Suppose we need a mean nearest-neighbour distance of 2.47 Å, within 0.03 Å, and have 11 crystals of three elements to choose from. Using PET-OMat-S in UPET 0.3.1, we calculate the mean nearest-neighbour distance of one candidate after another. The mean atomic mass of every candidate is already known:

| candidate | structure | mean atomic mass (u) |
|---|---|---|
| ScGaSb2 | C222_1 | 89.55 |
| Si4GeC3 | P6_3mc | 27.63 |
| TaMoN2 | P-6 | 76.23 |
| ZnGeN2 | Pmn2_1 | 41.51 |
| Li4GeO4 | P-1 | 18.27 |
| Ni2TeSe | P-3m1 | 80.99 |
| NiRuSi2 | P4/mmm | 53.98 |
| Mg2Cd3S5 | R3m | 54.61 |
| Ge2SnO6 | C222 | 40.00 |
| KMoO4 | I4_1/a | 33.17 |
| Ti3Nb2N5 | R-3m | 39.94 |

Among crystals of three elements, a higher mean atomic mass mostly goes with a larger mean nearest-neighbour distance, according to earlier results. This helps us choose. The calculation for Li4GeO4, the first candidate, gives 1.86 Å. Since the value is too low, the next candidate has a higher mean atomic mass: Mg2Cd3S5 with 54.61 u, giving 2.51 Å. The last two results give a linear estimate of about 52.37 u for the mean atomic mass. Of the remaining crystals, NiRuSi2, at 53.98 u, is nearest, and it gives 2.48 Å. That is close enough to the target of 2.47 Å, so this crystal is the answer.